Tuning the band gap of GaIn3Se2S2 (R3m) by biaxial strain in the (0001) plane

For GaIn3Se2S2 (R3m), I need the biaxial strain in the (0001) plane that brings the band gap to 0.544 eV, within 0.020 eV. The runs use r2SCAN+D3(BJ) in VASP. Runs are possible at 0, +0.8, +1.6 and +2.4 % only.

I begin with 0 % and get 0.899 eV. Since the first run sat at an extreme setting and gave too high a value, only one direction is left to search. The next run used +1.6 %. It gave 0.650 eV. From a straight line through the last two runs: about +2.28 %. Next run at +2.4 %, the closest I can use. Result: 0.536 eV. That is within the tolerance, so I stop here.